Finding the pressure that gives Ta2O5 (C2/c) a chosen band gap

Which pressure gives Ta2O5 (C2/c) a band gap of 3.737 eV, within 0.008 eV? Runs with r2SCAN+rVV10+SOC in the unnamed code settle it. The search is limited to 0, 3, 6 and 9 GPa, as runs at other settings are not possible.

First run: 0 GPa, result 3.671 eV.

Starting at the extreme setting left a value that is too low. Every remaining setting lies on one side. The next run uses 6 GPa and gives 3.792 eV.

A linear estimate from the last two runs puts the target near 3.3 GPa. The closest setting, 3 GPa, gives 3.740 eV.

The result lies within the tolerance, so no further run is needed.